The aim was to find the biaxial strain in the (010) plane at which the band gap of Al3InAs4 (Amm2) reached 1.55 eV, within 0.01 eV. Each run was an r2SCAN calculation in the unnamed plane-wave code. Only -1.5, -1, -0.5 and 0 % were available as settings for the runs.

The first calculation was done at 0 % and gave 1.59 eV. Because the first run had already used an extreme setting and its value was too high, the search could only move in one direction. The next run used -1 %, which gave 1.51 eV. A straight line through the last two runs reached the target at about -0.50 %. The nearest available setting was -0.5 %, which gave 1.55 eV. That value was close enough to 1.55 eV, and the search stopped there, having taken three runs.